### Choosing the pressure for a desired density in Cs2SnPbBr3Cl3 (Pm)

The target is a density of 4.861 g/cm³ for Cs2SnPbBr3Cl3 (Pm), with a tolerance of 0.040 g/cm³, and the setting to be varied is the pressure. The calculations are done with PBE in VASP. It should be kept in mind that the runs are restricted to the settings 0, 1.5, 3 and 4.5 GPa.

At 0 GPa, the first run gives a value of 4.040 g/cm³. Pressure raises the density, as is known from physics. With the current value too low, this fixes the side on which the next setting lies, and 3 GPa was therefore run. Its result was 4.580 g/cm³. By a linear estimate from the two most recent runs, the target lies at about 4.6 GPa. The calculation at the nearest available setting, 4.5 GPa, gives 4.861 g/cm³. The result of 4.861 g/cm³ at 4.5 GPa is within the tolerance, and 4.5 GPa is taken as the answer. In all, three runs were needed.

The runs discussed so far are summarised in the table below, which keeps the order in which they were performed.

```
pressure (GPa)  density (g/cm³)
0                         4.040
3                         4.580
4.5                       4.861
```